We look for a crystal with a band gap of 3.6 eV, allowing 0.1 eV. There are 15 candidates, all crystals that contain cadmium. The calculations use mTASK in VASP 6.6.1, one candidate at a time. Before these calculations, the structures were relaxed with r2SCAN. Known values of the mean atomic mass for all candidates:

| candidate | structure | mean atomic mass (u) |
|---|---|---|
| Sr2CdSe2F2 | P-4m2 | 69.08 |
| HgCdTe2 | Pmc2_1 | 142.05 |
| CdSnP2 | Amm2 | 73.27 |
| CdHgS2 | P4/mmm | 94.28 |
| Zn5CdSe2S4 | P3m1 | 60.46 |
| CdTe | NiAs type | 120.00 |
| CdO | wurtzite | 64.20 |
| CdCu2SnSeS3 | Cm | 66.67 |
| ZnCd5O6 | P31m | 60.29 |
| Cd3HgTe4 | P3m1 | 131.03 |
| Cd3HgS4 | Pm-3m | 83.26 |
| Zr5CdPb3 | P6_3/mcm | 132.24 |
| CdHg3S4 | Pm-3m | 105.30 |
| ZnCd2Se3 | P3m1 | 87.85 |
| CdCN2 | R-3m | 38.11 |

Among crystals that contain cadmium, earlier results link mean atomic mass and band gap. A higher mean atomic mass mostly means a smaller band gap. We pick candidates on that basis.

Start with ZnCd5O6. The result is 1.1 eV. The value is too low. A lower mean atomic mass should help, so we try CdCN2 (38.11 u). It gives 3.6 eV. The result meets 3.6 eV. This is the crystal we sought, found after two runs.